To find the pressure at which the lattice parameter c of HfTi3Si4 (Pmmm) comes to 8.2421 Å (within 0.0100 Å), I ran PBEsol calculations in GPAW. The available runs are at 0, 2.5, 5 and 7.5 GPa, and computing at any other setting was not possible.

At 0 GPa, the first calculation comes out at 8.4719 Å. Here the physics helps: pressure usually shortens the lattice parameters. With the current value too high, the search moves to 5 GPa, giving 8.3076 Å. Based on a straight line through the previous two runs, about 7.0 GPa should do it. Running at 7.5 GPa, the nearest option, gives 8.2425 Å. That is within tolerance of the target, so the search stops here.